We search 14 crystals of the Cu3Au type that contain nickel for a crystal whose density of states near the Fermi level is 0.42 states/eV per atom to within 0.04 states/eV per atom. Each candidate is calculated separately with r2SCAN, using VASP 6.6.1.

Each candidate is listed with its mean atomic mass, which is known beforehand.

```
candidate  mean atomic mass (u)
NiPt3                     161.0
Ni3Sn                      73.7
Ni3Ge                      62.2
TiNi3                      56.0
FeNi3                      58.0
Zn3Ni                      63.7
MnNi3                      57.8
NiMo3                      86.6
ScNi3                      55.3
NiPd3                      94.5
Ni3Au                      93.3
Ni3Pt                      92.8
Be3Ni                      21.4
NiCu3                      62.3
```

Among crystals of the Cu3Au type that contain nickel, a higher mean atomic mass has mostly gone with a higher density of states near the Fermi level in earlier results. This guides which candidate to try next.

First, NiPt3 is calculated, with a result of 1.34 states/eV per atom. The value is too high. NiMo3, whose mean atomic mass is lower at 86.6 u, comes next and gives 0.79 states/eV per atom. A linear estimate from the last two results places the target near a mean atomic mass of 36.5 u. The nearest remaining candidate is Be3Ni (21.4 u), which yields 0.30 states/eV per atom. The result is too low. Going to a higher mean atomic mass leads us to TiNi3 (mean atomic mass 56.0 u), with a result of 0.40 states/eV per atom. That is within the tolerance, so the search ends with this crystal.